# The strain along [0001] under uniaxial stress at which Mg2HfSiO6 (R3) attains a chosen mean nearest-neighbour distance

Using UPET with PET-OMat-S, we looked for the strain along [0001] under uniaxial stress at which Mg2HfSiO6 (R3) attains a mean nearest-neighbour distance of 1.8992 Å, accepting results within 0.0005 Å. Runs are available at -1.2, 0, +1.2 and +2.4 % and at no other settings.

At 0 %, the starting point, the result is 1.8954 Å. The value so far is too low. Since stretching a crystal usually moves its atoms apart, the next run moved to +2.4 %, which gave 1.9022 Å. The linear estimate based on the last two runs is about +1.3 %. Running at +1.2 %, the nearest setting on offer, gives 1.8989 Å. This is close enough to 1.8992 Å to satisfy the tolerance, and the search stops at this point.